The aim is to identify which of 14 crystals of space group Amm2 has a mean nearest-neighbour distance of 2.251 Å, within 0.030 Å. The mean nearest-neighbour distance is calculated for one candidate at a time, using r2SCAN in GPAW 26.7.0. For all candidates, the mean atomic mass is available in advance. The values are as follows.

```
candidate    mean atomic mass (u)
BaSn2PbO6                   67.79
Ti3CoPd2Ge3                 70.36
Ti2TaPd3Ge3                 90.43
Al3GaSbAs3                  62.15
Ge7C                        65.05
ZnHg3TeSe2S                123.09
Si12GeSnC10                 27.02
TiTaNb2Ru4                 102.36
Cu5RhMo2                    76.57
MnFeNi9Pt                   69.51
VWBC                        64.40
MgZn3Te4                    91.36
Al3CoNiPt                   65.61
La2B3C                      53.71
```

In earlier results for crystals of space group Amm2, those with a higher mean atomic mass have mostly shown a larger mean nearest-neighbour distance. The search makes use of this relation when selecting candidates.

1. For Ti2TaPd3Ge3, the first crystal considered, the calculation gives 2.551 Å.
2. This is too high, so a crystal with a lower mean atomic mass is chosen next: Ge7C, with a mean atomic mass of 65.05 u. It gives 2.242 Å.

This is the crystal that was sought, and the search concludes here.